Target: a minimum direct gap of 2.30 eV, within 0.10 eV, from a pool of 11 crystals that contain aluminium. Each run covers one candidate, using LAK in VASP 6.6.1. Known values of the mean nearest-neighbour distance, taken from earlier calculations, are given for all candidates in the table.

| candidate | structure | mean nearest-neighbour distance (Å) |
|---|---|---|
| LaYAl2O6 | R32 | 2.002 |
| Y3Al2BN6 | P3m1 | 1.927 |
| GaAlN2 | P3m1 | 1.915 |
| Al6AsN5 | P31m | 1.943 |
| Sc2AlBiO6 | R3 | 2.021 |
| Ba2TaAlO6 | P4/mmm | 2.149 |
| AlGaIn2AsP3 | Amm2 | 2.463 |
| Sr2AlBiO6 | Fm-3m | 2.116 |
| LiAlSi | half-Heusler | 2.562 |
| AlIn3N4 | R-3m | 2.252 |
| Al2GaInSe6 | R3 | 2.565 |

Earlier results for crystals that contain aluminium show that those with a larger mean nearest-neighbour distance mostly have a smaller minimum direct gap. This guides the choice of candidates.

1. A first run on Ba2TaAlO6 yields 1.90 eV.
2. Too low. Moving to a smaller mean nearest-neighbour distance, we try Sr2AlBiO6 (2.116 Å) and get 0.67 eV.
3. Contrary to the rule of thumb, Sr2AlBiO6 moved further from the target. Mean nearest-neighbour distance alone does not decide the outcome, and we carry on. With the result too low, we turn to Y3Al2BN6, which has a smaller mean nearest-neighbour distance (1.927 Å). Result: 2.30 eV.

Here the search ends, since this is the crystal that was looked for.